# Selection of a crystal with a given minimum optical phonon frequency from crystals of space group R-3

Among 11 crystals of space group R-3, a crystal with a minimum optical phonon frequency of 187 cm⁻¹ (tolerance 5 cm⁻¹) is sought. Candidates are calculated one after the other with PET-MAD-S 1.6+D3(BJ) using UPET.

For each candidate, the volume per atom from earlier calculations is given in the table below.

```
candidate  volume per atom (Å³)
Ba3WO6                    18.23
Na2MoSnO6                 11.53
NaTaO3                    12.55
LiTaO3                    10.90
LiAsH6                     8.79
LiAsCl6                   21.68
Mg3WO6                    10.75
KTaO3                     14.95
AlGaO3                     9.01
MgSbSe3                   25.85
InGeTe3                   30.99
```

In earlier results for crystals of space group R-3, the volume per atom and the minimum optical phonon frequency mostly change in opposite directions: a larger volume per atom is accompanied by a lower minimum optical phonon frequency. The choice of candidates follows this trend.

A first calculation is made for Ba3WO6, giving 66 cm⁻¹. Since the result is too low, a smaller volume per atom is required. The candidate LiAsH6 (8.79 Å³) gives 258 cm⁻¹. A straight line through the last two results puts the target at a volume per atom of about 12.28 Å³. Of the remaining candidates, NaTaO3 comes nearest (12.55 Å³) and gives 104 cm⁻¹. By a straight line through the last two points, the target lies near a volume per atom of 10.52 Å³. Mg3WO6, with 10.75 Å³, comes closest and gives 106 cm⁻¹. As the value lies below the target, AlGaO3 is selected, having a smaller volume per atom of 9.01 Å³. It gives 185 cm⁻¹. The target, 187 cm⁻¹, is met by this crystal, which is therefore the one sought.